## Finding the biaxial strain in the (001) plane that gives Ba2TiSnO6 (Amm2) a desired strain normal to the plane

At which biaxial strain in the (001) plane does the strain normal to the plane of Ba2TiSnO6 (Amm2) come to −0.60 %, within a tolerance of 0.06 %? To answer this, a series of PBEsol calculations was run in Quantum ESPRESSO. Calculations are available only at -1, -0.5, +0.5 and +1 %, so the answer can be given only in terms of these settings.

At +0.5 %, the initial run produces −0.31 %.

The present value is too high. Given that a crystal that is stretched in a plane usually gets thinner across it, the appropriate step is towards +1 %, and the run at that setting returned −0.60 %. With this value inside the tolerance, the search is complete, having taken two runs in total.